Task: among 9 crystals of space group Cm, find one with a bulk modulus of 76 GPa, within 4 GPa. I compute one candidate at a time, using MACE-MPA-0+D3(BJ) in MACE.

Known formation energies of the candidates, from earlier calculations:

```
candidate       formation energy (eV/atom)
Mg2TiSiO6                          -2.9531
AlGa4InSb6                         -0.0943
GdGa3O6                            -2.4122
Ba2ZrHf3Sn2O12                     -3.1466
Bi5SbTe8S                          -0.2475
Cd3HgBr3Cl5                        -1.1057
Hf3Se2S4                           -1.5962
Ga4Se3S                            -0.6293
Bi2Sb4Te9                          -0.1794
```

For crystals of space group Cm, I know from earlier results that the bulk modulus is mostly lower when the formation energy is higher. I pick candidates accordingly.

First candidate: Mg2TiSiO6. Result: 165 GPa. The result is above the target, so the next pick has a higher formation energy. That is Cd3HgBr3Cl5, with -1.1057 eV/atom, and it gives 16 GPa. The last two results, joined by a straight line, point to a formation energy of about -1.8496 eV/atom. I pick Hf3Se2S4, at -1.5962 eV/atom, and get 39 GPa. Linear estimate: the target lies near a formation energy of -2.3853 eV/atom. The closest remaining candidate is GdGa3O6 (-2.4122 eV/atom), which gives 128 GPa. I found no match. From the results so far and the rule behind the search, the crystal I want should have a formation energy between -2.4122 eV/atom and -1.5962 eV/atom, but none of the untried candidates falls in that range. The closest was Hf3Se2S4, at 39 GPa.